The aim is to find the pressure at which In4SbAsP2 (P-4m2) has a lattice parameter a of 4.27 Å to within 0.01 Å, using PBE in GPAW. Only 0, 2, 4, 6 and 8 GPa can be used as settings for the runs.

The run at 0 GPa comes out at 4.36 Å.

The value so far is too high. Since pressure usually shortens the lattice parameters, the next run uses 2 GPa, which gives 4.31 Å.

From the last two runs, a linear estimate gives roughly 3.6 GPa. The run at 4 GPa, the closest available, yields 4.27 Å.

That meets the tolerance, and the search finishes after three runs.